The aim is to find, by calculation with PBEsol in the unnamed plane-wave code, the pressure for which the Fermi velocity of Ag (fcc) equals 14.227 ×10⁵ m/s within 0.008 ×10⁵ m/s. Calculations are available at 0, 1.5, 3 and 4.5 GPa and at no other settings.

A first calculation is made at 0 GPa and returns 14.118 ×10⁵ m/s. Too low a value from the first run, made at the end of the available range, leaves only one direction open. The next run therefore uses 3 GPa and gives 14.229 ×10⁵ m/s. That is close enough to the target of 14.227 ×10⁵ m/s, so no further run is needed. By interpolation between the runs, a value of exactly 14.227 ×10⁵ m/s lies at about 2.95 GPa.